**Search over biaxial strain in the (001) plane for a given strain normal to the plane in ZrTiPb2O6 (Pmm2)**

For ZrTiPb2O6 (Pmm2), the biaxial strain in the (001) plane that gives a strain normal to the plane of 1.19 %, within 0.20 %, is sought here with PBEsol in VASP. Calculations can be carried out only at the following settings: -1.5, -0.75, +0.75 and +1.5 %.

At -1.5 %, the first run gives 2.85 %.

At this stage the value is too high. Given that a crystal that is stretched in a plane usually gets thinner across it, -0.75 % is the setting to try next, and it gives 1.28 %. Here the result falls within the tolerance, which concludes the search.